# HgTe (zinc blende): finding the share of Hg replaced by Zn that gives the wanted mean nearest-neighbour distance

The question here is which share of Hg replaced by Zn gives HgTe (zinc blende) a mean nearest-neighbour distance of 2.6543 Å, within 0.0090 Å. I calculated it with PBEsol+D3(BJ)-ATM in the unnamed code. Runs are possible at 0, 25, 50, 75 and 100 % and at no other settings.

Starting at 25 %, I get 2.6801 Å.
That is too high, and one run does not show which way to go, so I tried 0 %. It gives 2.7879 Å.
That step went the wrong way, so I tried 50 %, on the other side. It gives 2.6545 Å.
With 2.6545 Å at 50 %, the target of 2.6543 Å is met. I needed three runs.